### Ionisation energy among films with (110) faces that contain arsenic

Problem: which of 10 films with (110) faces that contain arsenic has an ionisation energy of 5.4 eV, to within 0.1 eV? We calculate the ionisation energy with PBE in GPAW 26.7.0, one candidate at a time. Before starting, it helps to collect what earlier calculations tell us about the mean nearest-neighbour distance of each candidate:

```
candidate,crystal structure,film,mean nearest-neighbour distance (Å)
AlAs(110),–,"12 Å, As at the surface",2.46
Al5Sb2As3(110),–,"10 Å, Sb at the surface",2.49
CdGeAs2(110),I-42d,6.4 Å,2.49
ZnGeAs2(110),I-42d,4.1 Å,2.39
AlBAs2(110),C2/m,3.5 Å,2.02
TlAs(110),zinc blende,13.5 Å,2.72
InAs(110),zinc blende,17.5 Å,2.66
LiMgAs(110),half-Heusler,11.0 Å,2.64
Cd2As2O7(110),C2/m,11.1 Å,1.82
Al3SbAs2(110),–,"12 Å, Sb at the surface",2.48
```

For films with (110) faces that contain arsenic, earlier results suggest a simple rule: a larger mean nearest-neighbour distance usually means a lower ionisation energy. We let this rule steer the search.

For CdGeAs2(110), the first crystal we calculate, the ionisation energy is 5.1 eV. With the value too low, the next choice is AlAs(110), which has a smaller mean nearest-neighbour distance of 2.46 Å and gives 5.2 eV. The result is below target, so ZnGeAs2(110), with a smaller mean nearest-neighbour distance of 2.39 Å, is next. It gives 5.4 eV. The search ends here, since this is the crystal we wanted.